Here 9 crystals that contain oxygen are screened for an effective electron mass of 0.26 mₑ, with a tolerance of 0.01 mₑ, by calculating one candidate after the other with MS2 in GPAW.

Earlier calculations already give the minimum direct gap for every candidate, as listed here:

| candidate | structure | minimum direct gap (eV) |
|---|---|---|
| RbSrCO3F | P-6m2 | 4.645 |
| ZrGeO4 | P-4m2 | 1.336 |
| SrHfO3 | cubic perovskite | 4.323 |
| SiGe2SnO8 | P-1 | 2.222 |
| KSrCO3F | P-6m2 | 4.564 |
| HfSnO4 | P-4m2 | 2.432 |
| Y2ScAlO6 | P-6m2 | 3.547 |
| ScAgO2 | R-3m | 2.800 |
| CaTiSO2 | P4/mmm | 1.644 |

The choice of candidates is guided by earlier results for crystals that contain oxygen, in which a larger minimum direct gap has mostly gone together with a larger effective electron mass.

The search begins with ScAgO2, for which the effective electron mass is 0.59 mₑ. Being too high, this calls for a candidate with a minimum direct gap that is smaller. ZrGeO4, at 1.336 eV, gives 0.26 mₑ. This is the crystal we were looking for, so the search stops here.